Finding the biaxial strain in its plane that gives SnSe (single layer) the wanted mean nearest-neighbour distance

I want to find the biaxial strain in its plane at which SnSe (single layer) has a mean nearest-neighbour distance of 2.6971 Å, to within 0.0008 Å. The runs use PBEsol in GPAW 26.7.0. For reference, the settings that can be run are -2, -1, 0, +1 and +2 %. Values in between cannot be computed directly.

I start at 0 %, which gives 2.6835 Å. The result lies below the target, and the direction is not yet known. A run at -2 % gives 2.6973 Å.

The result is within the tolerance, so no further runs are needed. The search took two runs in total. Interpolated between the runs, 2.6971 Å exactly corresponds to roughly -1.97 %.